Which of 14 films that contain oxygen has an ionisation energy of 6.459 eV, within 0.100 eV? The ionisation energy is calculated for one candidate at a time with LDA in CP2K 2026.2. Structural relaxation preceded the calculations and was done with HSE06.

Earlier calculations provide the band gap for every candidate, as shown below.

| candidate | crystal structure | film | band gap (eV) |
|---|---|---|---|
| SnPb3O6(11-20) | R-3 | 5.9 Å | 1.419 |
| Y2ZnNiO6(11-20) | R-3 | 8.1 Å | 0.338 |
| ZnAlNO(100) | Pca2_1 | 5.5 Å | 2.097 |
| LaBiO4(001) | C2/c | 6.2 Å | 0.802 |
| Zn2GaNO2(100) | Cmc2_1 | 14.4 Å | 1.307 |
| ScVO4(001) | I4_1/a | 13.2 Å | 2.446 |
| SnO2(110) | Pbcn | 3.7 Å | 1.536 |
| InBiO3(11-20) | R3c | 8.8 Å | 2.325 |
| Bi2SeO6(110) | Ccce | 8.0 Å | 2.514 |
| Bi2SO2(100) | Pnnm | 7.6 Å | 1.488 |
| Mg2ZnCdO4(11-20) | P3m1 | 6.7 Å | 1.510 |
| MgNiO3(0001) | R-3 | 4.5 Å | 1.254 |
| Pb3O4(100) | Pbam | 6.8 Å | 1.786 |
| MgVO3(010) | Cmcm | 10.1 Å | 0.590 |

For films that contain oxygen, earlier results indicate that the ionisation energy mostly rises with the band gap: a larger band gap usually means a higher ionisation energy. This informs the selection.

Bi2SeO6(110) is taken first and gives 6.933 eV. To lower the result, InBiO3(11-20), with a smaller band gap of 2.325 eV, is calculated next: 6.454 eV. This crystal meets the criterion, and the search concludes after two runs.